At which biaxial strain in the (001) plane does the band gap of YNbO4 (P2_1/c) reach 2.218 eV, within 0.006 eV? Calculations with PBEsol in VASP 6.6.1 answer this. The data set covers -1.2, 0, +1.2 and +2.4 % and no other settings.

The search begins at 0 %, with a result of 2.182 eV.

Too low. A single run gives no direction, so we try −1.2 %. The result is 2.141 eV.

A linear estimate from the last two runs gives about +1.1 %. We run at the nearest setting, +1.2 %, and get 2.221 eV.

The result is within the tolerance, so no further run is needed.

The following table gives every run in order.

```
strain (%)  band gap (eV)
0                   2.182
−1.2                2.141
1.2                 2.221
```